Which of 15 films with (11-20) faces has an electron affinity of 2.76 eV, within 0.06 eV? The electron affinity is calculated for one candidate at a time with r2SCAN+D3(BJ) in GPAW. All structures are those obtained by prior relaxation with PBE. From earlier calculations, the candidates have the following band gaps.

```json
[
  {"candidate": "LiGaSe2(11-20)", "crystal structure": "R3m", "film": "12.2 Å", "band gap (eV)": 1.28},
  {"candidate": "GaAlN2(11-20)", "crystal structure": "P3m1", "film": "4.8 Å", "band gap (eV)": 1.94},
  {"candidate": "Al5Ga5Sb4As6(11-20)", "crystal structure": "–", "film": "10 Å, Sb at the surface", "band gap (eV)": 0.65},
  {"candidate": "Al2CS(11-20)", "crystal structure": "R3m", "film": "3.5 Å", "band gap (eV)": 2.22},
  {"candidate": "GaInAsP(11-20)", "crystal structure": "P3m1", "film": "8.3 Å", "band gap (eV)": 1.74},
  {"candidate": "GaInAs2(11-20)", "crystal structure": "P3m1", "film": "8.4 Å", "band gap (eV)": 1.44},
  {"candidate": "Ga2S3(11-20)", "crystal structure": "R-3c", "film": "9.3 Å", "band gap (eV)": 1.02},
  {"candidate": "AlGaSbAs(11-20)", "crystal structure": "P3m1", "film": "8.5 Å", "band gap (eV)": 1.44},
  {"candidate": "AlH3(11-20)", "crystal structure": "R-3c", "film": "4.5 Å", "band gap (eV)": 3.56},
  {"candidate": "Ga4BiSbP2(11-20)", "crystal structure": "–", "film": "8 Å, Bi at the surface", "band gap (eV)": 1.20},
  {"candidate": "Cd2AsCl(11-20)", "crystal structure": "P3m1", "film": "4.5 Å", "band gap (eV)": 2.10},
  {"candidate": "AlB2AsP2(11-20)", "crystal structure": "P3m1", "film": "8.7 Å", "band gap (eV)": 0.75},
  {"candidate": "GaIn2As3(11-20)", "crystal structure": "P3m1", "film": "4.3 Å", "band gap (eV)": 1.81},
  {"candidate": "Ga4SbAsP2(11-20)", "crystal structure": "–", "film": "8 Å, As at the surface", "band gap (eV)": 1.50},
  {"candidate": "Al5Ga5As6P4(11-20)", "crystal structure": "–", "film": "10 Å, P at the surface", "band gap (eV)": 1.15}
]
```

Among films with (11-20) faces, a larger band gap has mostly gone with a smaller electron affinity in earlier results. The choice of candidates follows this rule. The first candidate, Al5Ga5As6P4(11-20), gives an electron affinity of 4.39 eV. Too high, so the search turns to a larger band gap, choosing Al2CS(11-20) (2.22 eV), which gives 2.80 eV. The search ends here, as this crystal fulfils the requirement.